# Search among crystals that contain indium for a target band gap

Candidates: 11 crystals that contain indium. Wanted: a band gap of 2.764 eV, allowing 0.060 eV. Each is calculated in turn with vdW-DF-cx in Quantum ESPRESSO. The crystal structures used here come from relaxations done with r2SCAN.

The mean atomic mass of each candidate is already known:

| candidate | structure | mean atomic mass (u) |
|---|---|---|
| InAlN2 | Cm | 42.45 |
| Sc4AlGaIn2N8 | Fmm2 | 38.64 |
| Sc3InO6 | Pm | 34.57 |
| AlIn2SbAs2 | Cm | 88.04 |
| InBN2 | Cm | 38.41 |
| AlIn2As2P | Cm | 72.91 |
| In2AsP | Pm | 83.88 |
| Y2GaIn3N6 | Cm | 56.34 |
| AlIn2BiAs2 | Cm | 102.57 |
| GaIn2As3 | P3m1 | 87.35 |
| Y2AlIn3N6 | Cm | 52.77 |

Earlier results for crystals that contain indium show that those with a higher mean atomic mass mostly have a smaller band gap. Used this to choose the next candidate.

Began with InAlN2 and got 1.211 eV. Result below target. Next candidate Sc3InO6, whose mean atomic mass of 34.57 u is lower. It gives 2.780 eV. This crystal meets the target of 2.764 eV. Search ended after two runs.